Using B3PW91 in PySCF 2.15.1, we will search for the pressure at which the band gap of BaTe (rock salt) comes to 2.33 eV, allowing a deviation of 0.01 eV. For the geometry, the structures were taken as relaxed earlier with PBEsol. Keep in mind that runs can only be done at the following settings: 0, 0.5, 1 and 2 GPa.

Our first try is at 0 GPa, and it gives 2.42 eV.

Because we started at an extreme setting and the result was too high, there is only one direction left to go. Next comes 0.5 GPa, which gives 2.38 eV.

Next, we draw a straight line through the last two points. It meets the target near 1.12 GPa, so we run at 1 GPa, the closest setting, and get 2.33 eV.

Here the result matches the target of 2.33 eV within the tolerance, and the search ends.